# Which of the crystals that contain iridium has the wanted mean nearest-neighbour distance?

Here we search among 11 crystals that contain iridium for one with a mean nearest-neighbour distance of 2.395 Å, within 0.010 Å. Each candidate is calculated in turn with PBE in Quantum ESPRESSO. The mean atomic mass needs no new calculation. The values for all candidates are these:

```
candidate    structure  mean atomic mass (u)
NiCuIrRu          Pmm2                103.88
MnIrSi            Pnma                 91.75
CoIr2Si6        I4/mmm                 67.99
PdIrSi2           Pmm2                 88.70
ZnGa2Ir2        I4/mmm                117.85
Pd4Ir2SiGe2         Pm                109.27
Mn3Ir         P6_3/mmc                 89.26
TaCo2Ir         P4/mmm                122.76
TiIrO3             R3c                 57.62
LiZn2Ir        Heusler                 82.48
InIr         CsCl type                153.52
```

Within crystals that contain iridium, earlier results show the mean atomic masses and mean nearest-neighbour distances mostly rising together, with a higher mean atomic mass usually meaning a larger mean nearest-neighbour distance. This is what guides our choice.

1. We start with ZnGa2Ir2, which gives 2.593 Å.
2. That is too high, so next comes a crystal with a lower mean atomic mass: MnIrSi, whose mean atomic mass is 91.75 u. It gives 2.443 Å.
3. The straight line through the last two results meets the target at a mean atomic mass of about 83.40 u, so LiZn2Ir, with 82.48 u, comes next. It gives 2.613 Å.
4. For LiZn2Ir the result moved the wrong way, against the rule of thumb, which shows that the mean atomic mass does not settle everything. The search continues. To bring the result down, we choose TiIrO3, whose mean atomic mass is lower at 57.62 u. The calculation gives 1.995 Å.
5. Going by a linear estimate through the last two results, the target lies at a mean atomic mass near 73.71 u. Among the remaining crystals, CoIr2Si6 is closest with 67.99 u, and it gives 2.400 Å.

So this is the crystal in question, and no further candidates need to be checked.